Strain along [110] under uniaxial stress as a control on the volume per atom of PbTe (rock salt)

Using r2SCAN in the unnamed code, the strain along [110] under uniaxial stress is varied until the volume per atom of PbTe (rock salt) lies within 0.020 Å³ of 34.995 Å³. Runs are possible at 0, +0.75, +1.5 and +2.25 % only, so the answer has to be one of these settings.

A first run is made at +1.5 % and gives 35.085 Å³.

So far the result is too high, and because stretching a crystal usually gives it more volume, the search moves to 0 %. There the calculation gives 34.884 Å³.

Linear estimation from the last two runs gives about +0.83 %. At +0.75 %, the closest setting available, the result is 34.985 Å³.

Here the target of 34.995 Å³ is met within the tolerance, after three runs in total.